## Candidates for a target band gap among crystals of space group P4mm that contain oxygen

Which of 12 crystals of space group P4mm that contain oxygen has a band gap of 0.80 eV within 0.08 eV? Candidates are calculated one at a time with PBEsol in PySCF 2.15.1.

The table below gives the mean atomic mass of every candidate, which is known beforehand.

```
candidate,mean atomic mass (u)
YbHfWO6,70.2
CrIrBi2O6,75.8
CrCoBi2O6,62.5
Ba2ZrTiO6,51.0
Sr2HfTiO6,49.8
TiPbTeO2,82.9
BaSrTi2O6,41.7
NaSbO2,44.2
TiPbSO2,63.8
BaTiO3,46.6
YbWSnO6,63.5
Sr2ZrTiO6,41.0
```

Earlier results for crystals of space group P4mm that contain oxygen show that a higher mean atomic mass mostly goes with a smaller band gap. This guides the choice among crystals of space group P4mm that contain oxygen. The first candidate is Ba2ZrTiO6, with a band gap of 1.73 eV. Since the value exceeds the target, TiPbSO2 is chosen next for its higher mean atomic mass of 63.8 u. Result: 0.83 eV. This crystal meets the target of 0.80 eV within tolerance. The search ends after two runs.